This page records a search among 14 crystals with the rock-salt structure for a mean nearest-neighbour distance of 2.38 Å (tolerance 0.05 Å). Calculations were done one by one with CHGNet 0.3.0 in the chgnet package.

The candidates, with their known mean atomic mass:

| candidate | mean atomic mass (u) |
|---|---|
| ZrC | 52 |
| SiPb | 118 |
| AgI | 117 |
| GdP | 94 |
| YAs | 82 |
| MnS | 43 |
| AsTe | 101 |
| CdO | 64 |
| NdS | 88 |
| CrN | 33 |
| FeN | 35 |
| KCl | 37 |
| BaSe | 108 |
| BN | 12 |

For crystals with the rock-salt structure, earlier results point to a pattern: a higher mean atomic mass usually comes with a larger mean nearest-neighbour distance. That is what I went by here.

I began with BN and got 1.77 Å. Too low. I moved to ZrC, whose mean atomic mass is higher at 52 u, and got 2.36 Å. That matches the target of 2.38 Å within the tolerance, so this crystal is the one, found after two runs.